## Finding the biaxial strain in the (0001) plane at which Ga4TeSeS2 (P3m1) reaches a set density

The density of Ga4TeSeS2 (P3m1) should reach 4.90 g/cm³ within 0.01 g/cm³. The biaxial strain in the (0001) plane is varied to find the point. Method: LDA, program: SIESTA. The choice is limited to -3, -2, -1 and 0 %. Runs at other settings are not possible.

Run 1, at 0 %: 4.83 g/cm³. Current value: too low. Since stretching a crystal usually lowers its density, the search moves toward -1 %. The run at -1 % gives 4.90 g/cm³. This is close enough. The search is complete after two runs.